## Adjusting the share of Ti replaced by Ta to set the formation energy of Ti3NbO8 (C2/m)

We seek the share of Ti replaced by Ta at which Ti3NbO8 (C2/m) has a formation energy of -2.672 eV/atom, to within 0.020 eV/atom, and determine it with PBEsol calculations in VASP 6.6.1. Calculations are available only at the following settings: 0, 33.3, 66.7 and 100 %.

Starting at 66.7 %, we find -2.812 eV/atom.

Too low, then. To learn which way the value moves, a second run is made at 100 %, yielding -2.679 eV/atom. That is within the tolerance, and the search stops here.